One candidate at a time, optB88-vdW runs in CP2K look for a crystal among 15 films that contain gallium with an electron affinity of 4.167 eV, within 0.060 eV. All crystal structures had been relaxed with another method, PBEsol, before these runs.

Earlier calculations give the band gap of each candidate:

| candidate | crystal structure | film | band gap (eV) |
|---|---|---|---|
| Al3GaB2N6(10-10) | – | 9 Å, B at the surface | 3.354 |
| Al2GaP3(11-20) | P3m1 | 7.7 Å | 1.429 |
| Ga5As4P(11-20) | R3m | 7.9 Å | 1.018 |
| ScGaN2(10-10) | R-3m | 3.6 Å | 0.884 |
| Al3Ga2B5N10(11-20) | – | 7 Å, Ga at the surface | 2.007 |
| AlGa4As3P2(11-20) | R3m | 5.9 Å | 0.323 |
| Ga3In2As5(11-20) | R3m | 4.1 Å | 1.513 |
| Ga3SbAs2(100) | Imm2 | 8.2 Å | 0.868 |
| NbGaO4(001) | C2/m | 18.9 Å | 3.311 |
| Ga2PN(11-20) | R3m | 3.5 Å | 2.367 |
| GaAs(10-10) | wurtzite | 3.5 Å | 1.641 |
| GaInS3(11-20) | R3c | 12.7 Å | 1.383 |
| Al3GaIn2N6(10-10) | – | 9 Å, In at the surface | 1.190 |
| GaBSb2(11-20) | P3m1 | 7.9 Å | 0.465 |
| Ga2Se3(010) | Cc | 5.8 Å | 1.407 |

Since a larger band gap has mostly meant a smaller electron affinity for films that contain gallium in earlier results, the next candidate is picked by its band gap.

The search starts with AlGa4As3P2(11-20), which gives 5.032 eV. The result is too high. Next comes GaAs(10-10), whose band gap is larger (1.641 eV). It gives 3.748 eV. A straight line through the two latest results reaches the target at a band gap of about 1.211 eV. Next is Al3GaIn2N6(10-10), the closest left at 1.190 eV, giving 4.224 eV. This crystal is the one the search was looking for.